**A target band gap among crystals that contain zinc**

Among 9 crystals that contain zinc, find one with a band gap of 0.869 eV to within 0.100 eV. Each candidate needs its own PBE calculation in GPAW. Before these calculations, each crystal structure had been relaxed with r2SCAN.

The known values of mean atomic mass for the candidates are as follows.

```
candidate          mean atomic mass (u)
MgZnSi2O6 (C2/c)                   24.2
ZnIn2Se4 (I-42m)                   87.3
HfZnO3 (R3c)                       58.4
ZnPbSe2 (P4mm)                    107.6
Zn2SnO4 (Pbam)                     44.8
ZnCdC2O6 (R-3)                     29.8
Zn3Hg3Te5S (P3m1)                 122.3
CaZn2Sb2 (P-3m1)                   82.9
Zn3TeSe2 (P-3m1)                   80.3
```

For crystals that contain zinc, earlier results link mean atomic mass and band gap. Where the mean atomic mass is higher, the band gap is mostly smaller. That steers the search.

We begin with Zn3Hg3Te5S. It gives 0.000 eV.

That is too low. So we pick a crystal with a lower mean atomic mass: ZnPbSe2, whose mean atomic mass is 107.6 u. It gives 0.000 eV.

A lower mean atomic mass should bring the value up. So we try ZnIn2Se4, at 87.3 u. The result is 0.917 eV.

So this crystal is the one sought. We stop here.